The question is which pressure brings the volume per atom of Te (P3_121) to 43.50 Å³, within 0.80 Å³. Runs with r2SCAN in the unnamed plane-wave code are used to find it. The available runs cover the settings -1, 0, 0.3, 0.7, 7.5 and 10 GPa. No other setting can be run.

The first run, at 0 GPa, gives 36.44 Å³. It is known that pressure lowers the volume per atom. With the current value too low, this fixes the side on which the next setting lies. The run at -1 GPa gave 43.32 Å³. The result meets the target of 43.50 Å³ within the tolerance. No further run is needed, and the search ends after two runs.